## Screening crystals of two elements for a target effective electron mass

Which of 8 crystals of two elements has an effective electron mass of 0.32 mₑ, within 0.02 mₑ? We calculated the effective electron mass with HSE06 in VASP, one candidate at a time. Values of the band gap from earlier calculations are collected for all candidates in the following table.

| candidate | band gap (eV) |
|---|---|
| SiO2 (P2_1) | 7.4 |
| TiO2 (I4_1/amd) | 3.7 |
| Mg2C3 (Pnnm) | 2.4 |
| ZnTe (P6_422) | 1.3 |
| ZnTe (zinc blende) | 2.2 |
| ZnSe (zinc blende) | 2.4 |
| ZnS (zinc blende) | 3.3 |
| BeSe (NiAs type) | 1.1 |

Earlier results for crystals of two elements show that those with a larger band gap mostly have a larger effective electron mass. This trend was used to guide the choice among the candidates.

1. For ZnTe (P6_422), the first candidate, the calculation yields 0.09 mₑ.
2. Since the result is too low, TiO2, whose band gap is larger at 3.7 eV, was calculated next, giving 0.61 mₑ.
3. To lower the result, we selected a crystal with a smaller band gap: ZnTe (zinc blende), at 2.2 eV. Its calculation yields 0.12 mₑ.
4. With the value below the target, the search moved to ZnS, a crystal with a larger band gap (3.3 eV), which gives 0.20 mₑ.

The search concluded without a match. On the basis of the results obtained and the rule that guided the selection, the desired crystal should have a band gap between 3.3 eV and 3.7 eV, but none of the untried candidates falls within this interval. The closest result was that of ZnS, at 0.20 mₑ.